### Strain along [010] under uniaxial stress needed for a given volume per atom of WAs2 (C2/m)

The question is at which strain along [010] under uniaxial stress the volume per atom of WAs2 (C2/m) reaches 16.77 Å³, within 0.01 Å³. Calculations with PBEsol in the unnamed plane-wave code answer it. Runs are available only at 0, +1, +2 and +3 %.

The search starts at +2 %. The result is 16.86 Å³.

So far the result is too high. Because stretching a crystal usually gives it more volume, the search moved to +1 %. That run gave 16.77 Å³.

This meets the target. At +1 %, the value is 16.77 Å³.